Using LDA in VASP, the volume per atom of Te (P3_121) is calculated at several values of the biaxial strain in the (0001) plane until it comes to 32.287 Å³, within 0.100 Å³. Possible runs are restricted to the settings -3, -1.5, 0, +1.5 and +3 %.

The first run, at 0 %, gives 31.408 Å³. Current value: too low. Because stretching a crystal usually gives it more volume, the search moves toward +1.5 %. Result: 31.969 Å³. The linear estimate from the last two runs is about +2.4 %. The nearest setting that can be used is +3 %. It gives 32.527 Å³. Result: no setting found. Between +1.5 % and +3 % there is no further setting to try, and the target 32.287 Å³ lies between their results without either being within the tolerance. Closest: +3 %, 32.527 Å³. Estimated crossing by a straight line: about +2.4 %.